This memo records a search for the pressure at which Sc2Sb2Te3Se3 (Pm) has a density of 5.938 g/cm³, within 0.030 g/cm³, using r2SCAN+D3(BJ) in VASP 6.6.1. Calculations can be carried out for 0, 1, 2 and 4 GPa only, and at no other setting.

Run 1 at 0 GPa: 5.594 g/cm³. The current value is too low. Since pressure raises the density, the next run uses 2 GPa. It gives 5.924 g/cm³. The result meets the target of 5.938 g/cm³ within tolerance. The search ends after two runs.